# Finding the share of S replaced by Te at which Zn4Be2Se3S3 (Cm) reaches a target bulk modulus

For Zn4Be2Se3S3 (Cm), where does the bulk modulus hit 54.7 GPa, to within 0.7 GPa, as we vary the share of S replaced by Te? We find out with PET-OMat-S in UPET 0.3.1. What we have to work with is a fixed set of settings, namely 0, 33.3, 66.7 and 100 %.

Our opening run at 33.3 % yields 59.9 GPa. That's above the target. Since one run can't tell us the direction, we add a run at 100 %, which gives 52.5 GPa. From the last two runs, a straight line suggests about 80 %. So 66.7 % is next, being the nearest we have, and it comes out at 55.0 GPa. So we have hit the target of 54.7 GPa within the tolerance, and it took three runs in total.